To find which of 8 crystals that contain niobium reaches a formation energy of -0.7107 eV/atom (within 0.0400 eV/atom), I calculated candidates one after the other using PBEsol in VASP 6.6.1.

For each candidate, the mean nearest-neighbour distance is known from previous calculations:

<table>
<tr><th>candidate</th><th>structure</th><th>mean nearest-neighbour distance (Å)</th></tr>
<tr><td>Ta2Nb3N5</td><td>Immm</td><td>2.1641</td></tr>
<tr><td>TaNbCN</td><td>R-3m</td><td>2.1838</td></tr>
<tr><td>Nb2CS</td><td>P6_3/mmc</td><td>2.2898</td></tr>
<tr><td>Ti2NbAl5Co4</td><td>Pm</td><td>2.5331</td></tr>
<tr><td>TaNbW4</td><td>Cmme</td><td>2.7268</td></tr>
<tr><td>LiNbAg2S4</td><td>P-42m</td><td>2.3796</td></tr>
<tr><td>Nb2O5</td><td>Cmcm</td><td>1.8717</td></tr>
<tr><td>NbMo2</td><td>I4/mmm</td><td>2.7299</td></tr>
</table>

For crystals that contain niobium, previous results suggest that the mean nearest-neighbour distance and the formation energy mostly rise together. Candidates with a larger mean nearest-neighbour distance should therefore have a higher formation energy, and I chose on that basis.

First up was Nb2O5, with a result of -2.7142 eV/atom. Since the result was too low, I moved to a crystal with a larger mean nearest-neighbour distance, Ti2NbAl5Co4 (2.5331 Å), and got -0.3338 eV/atom. A linear estimate from the last two results gives a mean nearest-neighbour distance of about 2.4284 Å. The nearest candidate still left was LiNbAg2S4 (2.3796 Å), which gave -0.7046 eV/atom. Since this is within the tolerance, this crystal is the answer, found after three runs.